On the biaxial strain in the (0001) plane required for a chosen volume per atom in C (P6_3/mmc)

The aim is to find the biaxial strain in the (0001) plane at which C (P6_3/mmc) has a volume per atom of 8.757 Å³, to within 0.020 Å³. Each run uses r2SCAN+rVV10 in VASP. Calculations are available only at -1, -0.5, 0, +0.5 and +1 %.

Starting at 0 %, the calculation returns 8.722 Å³. The value so far is too low. Since stretching a crystal usually gives it more volume, the next setting is +0.5 %. It gives 8.820 Å³. No setting meets the tolerance. The target of 8.757 Å³ lies between the results for 0 % and +0.5 %, which are neighbouring settings, but neither result is close enough. The closer is 0 %, with 8.722 Å³. A straight line between the two results reaches the target at about +0.18 %.